Using r2SCAN in VASP, we calculate the minimum direct gap of 9 crystals of space group P-4m2 one at a time until one lies within 0.090 eV of 1.478 eV. The geometries used here come from earlier relaxations with PBEsol. Each candidate's mean atomic mass is already available. The table lists it.

```
candidate    mean atomic mass (u)
Zr3TiO8                     37.46
HgCdTe2                    142.05
AlGa3Sb2As2                 78.69
ZrSi3O8                     25.29
AlGa3As2N2                  51.75
RbTiCuN2                    44.98
ZrHfSe4                     97.60
MgHgS2                      72.25
ZrHfS4                      66.33
```

Earlier results for crystals of space group P-4m2 show that those with a higher mean atomic mass mostly have a smaller minimum direct gap. This guides the choice of the next candidate.

The first candidate is ZrHfSe4. Its minimum direct gap comes out as 0.684 eV. The result falls short of the target. We pick a crystal with a lower mean atomic mass, AlGa3Sb2As2 at 78.69 u, and obtain 0.771 eV. We need a higher value and therefore a lower mean atomic mass. The next candidate, MgHgS2 (72.25 u), yields 1.563 eV. This is the crystal the search was looking for.